We looked for the strain along [100] under uniaxial stress at which the minimum direct gap of W4TeS7 (Cm) comes to 1.39 eV, allowing a tolerance of 0.01 eV. Each run used LDA in GPAW. Structures were relaxed with PBE+D3(BJ) first, and the properties were then calculated on those fixed structures with a different method. Bear in mind that we can only look at -1.6, -0.8, 0, +0.8 and +1.6 %, since those are the settings for which runs can be done here.

The first run, at +0.8 %, gives 1.47 eV. Too high so far, and one point is not enough to choose a direction. The second run, at 0 %, gives 1.44 eV. From the last two runs, a linear estimate places the target at about -1.33 %. At -1.6 %, the closest available setting, the result is 1.39 eV. That is close enough to the target of 1.39 eV, and the search ends.